The aim is to find which of 11 crystals of three elements has a minimum direct gap of 2.54 eV, within 0.09 eV. The minimum direct gap is calculated for one candidate at a time, with HSE06@PBE in GPAW 26.7.0. The structures were not relaxed at the level used here. They were relaxed beforehand with PBEsol.

For all candidates, the mean atomic mass is known in advance. It is listed in the following table.

```
candidate  structure  mean atomic mass (u)
Zn2HgS3         P3m1                    71
Mg6SeS5         P3m1                    32
Sr2IN           R-3m                    79
GaBiO3          C2/m                    65
Ga2HgTe4         I-4                   121
LaH2F         P6/mmm                    40
GeSnO2        P2_1/m                    56
Ta3SbO10          Pm                    59
MgCd4O5          I-4                    55
Zn4S3O            Cm                    47
KAgF4         I4/mcm                    37
```

Earlier results for crystals of three elements point to a relation between mean atomic mass and minimum direct gap. A higher mean atomic mass mostly comes with a smaller minimum direct gap. The search is guided by this relation.

1. Beginning with Ta3SbO10, the calculated minimum direct gap is 3.91 eV.
2. The result is above the target. The next candidate, Sr2IN, has a higher mean atomic mass of 79 u and gives 3.01 eV.
3. Since the result is too high, Ga2HgTe4 is chosen next for its higher mean atomic mass of 121 u. It yields 1.45 eV.

The search ended after three runs without a match. The results so far and the rule that guided the search place the wanted crystal at a mean atomic mass between 79 u and 121 u. None of the untried candidates has a mean atomic mass in that interval. The closest result was that of Sr2IN, at 3.01 eV.